Adjusting pressure to reach a target mean nearest-neighbour distance in VCuCl2F (P2/m)

This search finds the pressure that brings the mean nearest-neighbour distance of VCuCl2F (P2/m) to 2.2046 Å, with a tolerance of 0.0020 Å. All runs were done with r2SCAN in VASP 6.6.1. Keep in mind that the calculations are available at 0, 1.5, 3, 4.5 and 6 GPa and at no other settings.

At 3 GPa, the result is 2.2219 Å.

At this point the result is too high. It is known that pressure usually brings the atoms closer together. Following that, the next run uses 4.5 GPa, and the value there is 2.2128 Å.

Drawing a straight line through the last two results, the target falls at about 5.9 GPa. The nearest setting we can use is 6 GPa. It gives 2.2045 Å.

That meets the target within the tolerance, which ends the search after three runs.

The table below lists all runs described above, in the order in which they were made.

| pressure (GPa) | mean nearest-neighbour distance (Å) |
|---|---|
| 3 | 2.2219 |
| 4.5 | 2.2128 |
| 6 | 2.2045 |